The aim is to determine at which strain along [001] under uniaxial stress the transverse strain of TiPd3 (Cu3Au type) reaches −0.31 %, within 0.06 %. This is addressed with calculations at the PBEsol level in VASP. Calculations are available only at -1.6, -0.8, +0.8 and +1.6 %.

Initially, a run is made at +1.6 %. It returns −0.53 %. Because a crystal that is stretched in one direction usually shrinks across it, a value that is too low points to +0.8 % as the next setting. This run gives −0.27 %. This is within the tolerance of the target, and the search ends here.